# Searching crystals of space group R-3m for a target Debye temperature

Among 15 crystals of space group R-3m, we look for a crystal whose Debye temperature equals 429 K within 9 K. Each candidate is calculated in turn with EAM in LAMMPS 22 Jul 2025. The table below lists the mean nearest-neighbour distance of each candidate from earlier calculations.

| candidate | mean nearest-neighbour distance (Å) |
|---|---|
| Fe4Ni | 2.4678 |
| Ti3Mo2 | 2.7634 |
| AgPt | 2.7448 |
| AgW3 | 2.7506 |
| Zr2FeCu3 | 2.5935 |
| AgMo | 2.8703 |
| ZrTa | 3.0727 |
| Fe2NiPt | 2.5210 |
| NiAgPt2 | 2.5926 |
| Pt | 2.7700 |
| Fe4Pd | 2.4699 |
| Ag4Pt | 2.8157 |
| Co4Ag3Pd | 2.6962 |
| CoPt | 2.6156 |
| Al5Ag2 | 2.8589 |

Among crystals of space group R-3m, a larger mean nearest-neighbour distance mostly goes with a lower Debye temperature in earlier results. We use this trend to choose the next candidate.

Starting with Fe2NiPt, we find a Debye temperature of 269 K. The value falls short of the target, and we choose Fe4Ni, whose mean nearest-neighbour distance is smaller at 2.4678 Å. It gives 427 K. With this result, the search finds the crystal that matches the target of 429 K.